### Finding the biaxial strain in the (001) plane at which Sb4Se3S3 (P2_1/m) reaches a target strain normal to the plane

We look for the biaxial strain in the (001) plane that brings the strain normal to the plane of Sb4Se3S3 (P2_1/m) to 0.5 % (tolerance 0.1 %), using r2SCAN+D3(BJ) in VASP 6.6.1. Runs are possible only at -1, -0.5, +0.5 and +1 %.

The first try uses +1 % and yields -0.9 %. The current result is too low. It is known that a crystal that is stretched in a plane usually gets thinner across it. This points to +0.5 %, which gives -0.5 %. The change points the right way but falls short. We continue to -0.5 % and get 0.5 %. With this result inside the tolerance, the search ends. It takes three runs in all.